Looking through crystals that contain thallium for a given elastic constant C12

Among 12 crystals that contain thallium, we want the one that reaches an elastic constant C12 of 32.78 GPa, within 2.00 GPa. We compute the elastic constant C12 with PET-MAD-S 1.6 in UPET 0.3.1, one crystal after another. From earlier calculations we already have the formation energy of each candidate, and we put them in a table.

<table>
<tr><th>candidate</th><th>structure</th><th>formation energy (eV/atom)</th></tr>
<tr><td>TlPbI3</td><td>cubic perovskite</td><td>−0.759</td></tr>
<tr><td>VTlC2</td><td>R3m</td><td>0.889</td></tr>
<tr><td>NaTlGeF6</td><td>F-43m</td><td>−2.696</td></tr>
<tr><td>KTlI2</td><td>P-3m1</td><td>−1.349</td></tr>
<tr><td>TlHgCl3</td><td>cubic perovskite</td><td>−0.914</td></tr>
<tr><td>TlAuTe2</td><td>I-4m2</td><td>−0.033</td></tr>
<tr><td>Li2AlTl</td><td>Heusler</td><td>−0.144</td></tr>
<tr><td>TlAgS2</td><td>I-42d</td><td>−0.257</td></tr>
<tr><td>TlSiP</td><td>R3m</td><td>0.148</td></tr>
<tr><td>TlCl</td><td>rock salt</td><td>−1.193</td></tr>
<tr><td>LiTl2Bi</td><td>Heusler</td><td>−0.087</td></tr>
<tr><td>La2MgTlAg4</td><td>P4/mmm</td><td>−0.272</td></tr>
</table>

Earlier results for crystals that contain thallium show that those with a higher formation energy mostly have a higher elastic constant C12. We use that to pick which candidate to try. We try LiTl2Bi first and find 25.93 GPa. Too low. We move to a higher formation energy and take TlAuTe2, whose formation energy is −0.033 eV/atom. It gives 32.38 GPa. That matches what we want, so this crystal is our answer.